Elastic constant C33 among crystals that contain aluminium

Out of 11 crystals that contain aluminium, which one has an elastic constant C33 of 114.09 GPa (within 10.00 GPa)? To find out, we calculated the elastic constant C33 for the candidates one after the other, using PET-OMat-S in UPET 0.3.1. The table below lists the mean nearest-neighbour distance of each candidate, taken from earlier calculations.

| candidate | mean nearest-neighbour distance (Å) |
|---|---|
| Al2Cu3Ru3 (R-3m) | 2.496 |
| Al4Te3 (R-3m) | 2.899 |
| InAlN2 (R-3m) | 2.155 |
| Al3CuAs2Te2 (P-4m2) | 2.525 |
| Al2Cu5Rh (R-3m) | 2.490 |
| TiAlAg (P6_3/mmc) | 2.688 |
| Al3Fe4 (I4/mmm) | 2.486 |
| Al4Ga3Sb5As2 (R3m) | 2.611 |
| Al4Pt3Ir (R3) | 2.585 |
| Sc2AlFeO6 (R-3) | 1.967 |
| Al3In3PN5 (P3m1) | 2.063 |

Among crystals that contain aluminium, earlier results show that a lower elastic constant C33 is mostly found where the mean nearest-neighbour distance is larger. This guided our choice.

First we calculated InAlN2: 422.20 GPa.

The result is too high. Al4Te3, with a mean nearest-neighbour distance of 2.899 Å, is a candidate with a larger mean nearest-neighbour distance, and it gives 73.41 GPa.

This is too low, so next we tried a crystal with a smaller mean nearest-neighbour distance: TiAlAg, whose mean nearest-neighbour distance is 2.688 Å. It gives 153.71 GPa.

We made three runs in total and did not find the crystal we were after. From what we have seen so far, and following the rule that guided the search, its mean nearest-neighbour distance should be somewhere between 2.688 Å and 2.899 Å. Unfortunately, no candidate we have not tried yet lies between those two values. The best we managed was 153.71 GPa, for TiAlAg.